We want to find, among 13 crystals that contain bromine, one whose minimum direct gap is 4.644 eV to within 0.100 eV. Each candidate is calculated in turn with PBE in GPAW 26.7.0.

From previous calculations we already know the formation energy of each candidate. These values are listed here.

```
candidate,formation energy (eV/atom)
Cs2Sr2Br3Cl3 (P-4m2),-2.2219
NaInBr4 (R-3m),-0.9746
KAuBr2 (P-3m1),-0.8029
CsRb3H2Br2 (I4/mmm),-0.9606
Cs2YInBrCl5 (I4mm),-1.9435
CsLiBrCl (R3m),-1.7199
CsSn2Br5 (I4/mcm),-1.1633
Na2Ag2BrCl3 (Pmm2),-1.1058
Cs3BiSbBr9 (P3m1),-1.3404
K2Au2I3Br3 (Fmm2),-0.8373
CsSnBr2Cl (P4/mmm),-1.3817
Cs2InCuBr6 (I4/mmm),-1.2209
RbGeBr3 (cubic perovskite),-1.1710
```

Among crystals that contain bromine, a higher formation energy has mostly gone together with a smaller minimum direct gap in earlier results. We use this to choose the next candidate.

1. The search begins with CsLiBrCl, at 4.222 eV.
2. Below target. A candidate with a lower formation energy is taken: Cs2YInBrCl5, formation energy = -1.9435 eV/atom, giving 3.462 eV.
3. For Cs2YInBrCl5 the result went away from the target despite its formation energy, a reminder that the rule of thumb is only rough. The search continues. Because the result is too low, we choose Cs2Sr2Br3Cl3 next, whose formation energy of -2.2219 eV/atom is lower. Its value is 4.697 eV.

This crystal therefore fulfils the search, which ends after three runs.